Target: a Poisson's ratio of 0.3457 for KCl (rock salt), within 0.0050. The setting to vary is the pressure. All runs use PBEsol in Quantum ESPRESSO 7.5. Only 0, 2, 4 and 8 GPa can be used. Other settings are not available for runs.

The search starts at 0 GPa. The result is 0.2742.

No setting lies past the one used first. That first value was too low. The search can therefore move in one direction only. It moves to 4 GPa, which gives 0.3484.

The result meets the target of 0.3457 within the tolerance. The search stops after two runs.

Between the runs, interpolation places exactly 0.3457 at roughly 3.85 GPa.